The task was to set the biaxial strain in the (10-10) plane so that BaSi2 (CdI2 type) had an in-plane stress of 0.64 GPa, within 0.10 GPa. Calculations with PBEsol in SIESTA answered it. Runs were possible only at -1.5, -0.75, +0.75 and +1.5 %.

First we tried +1.5 %. That gave 1.27 GPa. The current value was too high. The next step followed from the fact that more stretching needs more tensile stress. We chose +0.75 %. It gave 0.67 GPa. That fell within the tolerance. No further run was needed.